Target: an elastic constant C33 of 285.9 GPa, within 10.0 GPa. The candidates are 11 crystals that contain oxygen. We run PBE calculations in the unnamed code, one crystal after another. For each candidate, the formation energy is known from earlier calculations. The table lists these values.

| candidate | structure | formation energy (eV/atom) |
|---|---|---|
| Ga2O3 | R-3c | -1.79 |
| LuNbSiGeO8 | I-4m2 | -2.57 |
| ScPb2SbO6 | P4/mmm | -1.77 |
| YCd4AsO4 | P4/mmm | -1.24 |
| In2CO | P3m1 | -0.07 |
| CuBiO2 | P4mm | -0.68 |
| ZnCdSn2O6 | R3 | -1.43 |
| Al2O3 | R-3c | -2.98 |
| Hf3NbO8 | P4/mmm | -3.09 |
| TiO2 | I4_1/amd | -3.05 |
| CsTe2O6 | R-3m | -1.14 |

For crystals that contain oxygen, earlier results link formation energy and elastic constant C33. As the formation energy rises, the elastic constant C33 usually falls. The choice follows that link.

For LuNbSiGeO8, the first candidate, we get 403.5 GPa. Since the value is too high, we look for a higher formation energy. Ga2O3 has -1.79 eV/atom. It gives 323.5 GPa. Drawing a straight line through the last two results gives a formation energy of about -1.42 eV/atom. We pick ZnCdSn2O6, whose formation energy of -1.43 eV/atom is closest. It gives 157.7 GPa. A linear estimate from the last two points suggests a formation energy near -1.71 eV/atom. The closest remaining crystal is ScPb2SbO6, at -1.77 eV/atom. The result is 255.5 GPa. After four runs, the search ends without a match. The results point to a formation energy between -1.79 eV/atom and -1.77 eV/atom for the wanted crystal. No candidate left to try has a formation energy in that window. The nearest value came from ScPb2SbO6, with 255.5 GPa.